Ge3C (C2/m): finding the biaxial strain in the (010) plane that gives the wanted density

For Ge3C (C2/m), which biaxial strain in the (010) plane gives a density of 5.55 g/cm³? A result within 0.02 g/cm³ counts. We find out with PBE in the unnamed code. Only a fixed set of settings can be run: -2, -1, 0, +1 and +2 %.

First run: at 0 %, we get 5.48 g/cm³. With the value too low, we look to what we know: stretching a crystal usually lowers its density. This points to -1 %, which gives 5.56 g/cm³. This is close enough to the target of 5.55 g/cm³, and we stop after two runs.